**Screening single layers that contain sulfur for a wanted band gap**

Which of 12 single layers that contain sulfur has a band gap of 1.5 eV, within 0.1 eV? To answer this, candidates are calculated one after another with SCAN in VASP.

Earlier calculations provide the mean nearest-neighbour distance of each candidate, as listed below.

```
candidate     mean nearest-neighbour distance (Å)
GaS                                        2.3313
PtS2                                       2.3723
MgAl2S4                                    2.2570
BeAl2S4                                    2.2285
MoS2                                       2.4000
ZrHfS6                                     2.3284
Bi2Sb2Te4SeS                               2.9642
ZrHfS4                                     2.5383
W3Se5S                                     2.4629
W3SeS5                                     2.4099
GaInSeS                                    2.4954
CaAl2S4                                    2.2894
```

The next candidate was chosen using a trend from earlier results for single layers that contain sulfur: a larger mean nearest-neighbour distance mostly goes with a smaller band gap.

PtS2 is calculated first, with a result of 2.2 eV.

This is too high, so a crystal with a larger mean nearest-neighbour distance is next: ZrHfS4, whose mean nearest-neighbour distance is 2.5383 Å. It gives 1.5 eV.

This crystal is therefore the one the search was looking for.